We look for a crystal with a band gap of 0.50 eV, within 0.10 eV, among 9 crystals that contain tin. Candidates are calculated one at a time with PBE, using Quantum ESPRESSO. The following table gives the mean nearest-neighbour distance of the candidates, based on earlier calculations.

<table>
<tr><th>candidate</th><th>mean nearest-neighbour distance (Å)</th></tr>
<tr><td>SnPbBi2 (P3m1)</td><td>3.16</td></tr>
<tr><td>Ni2CuSn (Heusler)</td><td>2.59</td></tr>
<tr><td>CsKSnH6O6 (R3)</td><td>1.31</td></tr>
<tr><td>Ni9Sn2Sb (I4/mmm)</td><td>2.62</td></tr>
<tr><td>SnSiO4 (P2)</td><td>1.72</td></tr>
<tr><td>SnS2 (Pa-3)</td><td>2.62</td></tr>
<tr><td>SrSnN2 (P4/nmm)</td><td>2.19</td></tr>
<tr><td>TiSnO4 (Cmmm)</td><td>2.00</td></tr>
<tr><td>SrSnO3 (P4/mbm)</td><td>2.19</td></tr>
</table>

Earlier results for crystals that contain tin show that those with a larger mean nearest-neighbour distance mostly have a smaller band gap. This guides the choice of candidates.

1. The first candidate is CsKSnH6O6, and its band gap comes out at 3.44 eV.
2. Since the value is too high, the next choice is Ni9Sn2Sb, with a larger mean nearest-neighbour distance of 2.62 Å. The result is 0.00 eV.
3. A linear estimate from the last two results places the target near a mean nearest-neighbour distance of 2.43 Å. The closest remaining candidate is Ni2CuSn (2.59 Å), which gives 0.00 eV.
4. The result is below the target. We therefore move to a crystal with a smaller mean nearest-neighbour distance, namely SrSnN2 (2.19 Å), which gives 0.53 eV.

This is the crystal the search was looking for.